Finding the share of Sb replaced by As that gives InSb (I-4m2) a set mean nearest-neighbour distance

Question: at which share of Sb replaced by As does the mean nearest-neighbour distance of InSb (I-4m2) reach 2.8572 Å, within 0.0070 Å? Answered with PBE calculations in the unnamed plane-wave code. Only the settings 0, 25, 50, 75 and 100 % are open for runs.

Run 1 at 25 % yields 2.9488 Å. Above target. To find the direction, a second run at 50 %: 2.9131 Å. The last two points put the target near 89 % on a straight line. Run at 100 %, the nearest available, gives 2.8561 Å. That is near enough to 2.8572 Å, so the search ends after three runs.

The runs described so far, in the order they were made:

| share replaced (%) | mean nearest-neighbour distance (Å) |
|---|---|
| 25 | 2.9488 |
| 50 | 2.9131 |
| 100 | 2.8561 |